The goal here is to find, among 12 crystals that contain antimony, one with a minimum direct gap of 0.97 eV, within 0.07 eV. Candidates were calculated one after another with PBEsol in the unnamed plane-wave code. Previous calculations already provide the volume per atom for all candidates. They are collected in the table.

| candidate | structure | volume per atom (Å³) |
|---|---|---|
| Ti2GaPt2Sb | I-42d | 18.5 |
| AlGa4Sb5 | I-4m2 | 28.7 |
| Al5GaSb6 | P3m1 | 29.1 |
| Ba2AgSbO6 | I4/m | 14.4 |
| AlGa2InSb4 | Pmm2 | 30.1 |
| Al3GaSb2AsP | Pm | 25.0 |
| LaSbO4 | Pbcn | 15.0 |
| NbIn2SbO8 | Cm | 14.2 |
| Ba2AlSbO6 | P4/mmm | 12.7 |
| Sb2O3 | P-3m1 | 13.9 |
| Al2GaInSb4 | P-4m2 | 30.3 |
| NaMgSb | P4/nmm | 27.0 |

The choice is guided by earlier results for crystals that contain antimony. In these, crystals with a larger volume per atom mostly have a smaller minimum direct gap. The first candidate is Ti2GaPt2Sb, whose minimum direct gap comes out at 0.74 eV. Since the value is too low, the next candidate should have a smaller volume per atom. That is Ba2AgSbO6, at 14.4 Å³, and it yields 0.98 eV. So this is the crystal we were after, and no further candidates need checking.